Target: a formation energy of −0.634 eV/atom within 0.090 eV/atom. Candidates: 14 crystals that contain phosphorus. Calculations: SevenNet-l3i5, SevenNet 0.13.0, one at a time. Values of volume per atom from earlier calculations are as follows.

| candidate | structure | volume per atom (Å³) |
|---|---|---|
| Fe2SiP | Pmc2_1 | 11.5 |
| TaNbP2 | Cm | 16.0 |
| Nb4BPO2 | P-3m1 | 12.4 |
| ZnP4 | P2_1/c | 18.6 |
| AlGaIn3P5 | Cm | 24.1 |
| AlIn4As4P | Cm | 27.7 |
| Ca4NbPS8 | C2/m | 22.6 |
| ScGaP2O8 | P-4 | 18.0 |
| GaIn3As3P | Amm2 | 27.4 |
| CaCdGeP2 | P6_3mc | 23.9 |
| In4SbAsP2 | Pmm2 | 29.6 |
| ScPO4 | I-4 | 22.1 |
| Al2Ga3InP6 | Pm | 21.7 |
| SiGeP2O | P2_1 | 18.3 |

The choice is guided by earlier results for crystals that contain phosphorus, in which those with a larger volume per atom mostly also have a higher formation energy.

First candidate: Nb4BPO2, with a formation energy of −0.935 eV/atom. Too low, so a crystal with a larger volume per atom is next: TaNbP2, with volume per atom 16.0 Å³. It gives −0.973 eV/atom. Result for TaNbP2: further from the target, against expectation from volume per atom. The search continues nonetheless. Since the last result is too low, the next candidate has a larger volume per atom: SiGeP2O, at 18.3 Å³, giving −0.589 eV/atom. This crystal is the one sought, and the search ends.